# Finding the share of Ge replaced by Si that gives PdWGe (P-62m) the wanted mean nearest-neighbour distance

The aim of this search is the share of Ge replaced by Si that brings the mean nearest-neighbour distance of PdWGe (P-62m) to 2.4464 Å within 0.0030 Å. All runs use LDA in VASP. I can only run calculations at the following settings: 0, 33.3, 66.7 and 100 %.

My first calculation was at 100 %. The result is 2.4079 Å. First run: extreme setting, value too low. Remaining settings lie on one side. Run at 33.3 % gives 2.4457 Å. With that, the target of 2.4464 Å is met within the tolerance, after two runs in total.